A chosen onset of strong absorption sought among crystals that contain oxygen

For 9 crystals that contain oxygen, the aim was to find one with an onset of strong absorption of 4.4 eV, within 0.1 eV. The onset of strong absorption was obtained one candidate at a time, with HSE06 in VASP 6.6.1.

Listed below is the band gap of each candidate, taken from earlier calculations.

```
candidate           band gap (eV)
TiGeO4 (I-4)                 6.21
TiSnO3 (P4mm)                2.23
SiGe6O8 (F-43m)              3.45
SrCaTi2O6 (P4/mmm)           3.36
VAuO3 (R-3)                  1.58
Ti2SnPbO6 (I4mm)             2.40
NaNbO3 (P4mm)                3.14
LiVO3 (R-3)                  4.17
BeO (P4_2/mnm)               9.20
```

Among crystals that contain oxygen, earlier results indicate that the onset of strong absorption is mostly higher where the band gap is larger. This served as a guide in the search.

1. The first calculation was done for VAuO3 and gave an onset of strong absorption of 2.5 eV.
2. To bring the result up, SiGe6O8 was taken next, as its band gap of 3.45 eV is larger. It gave 4.4 eV.

The tolerance is met, so this is the crystal that was being looked for.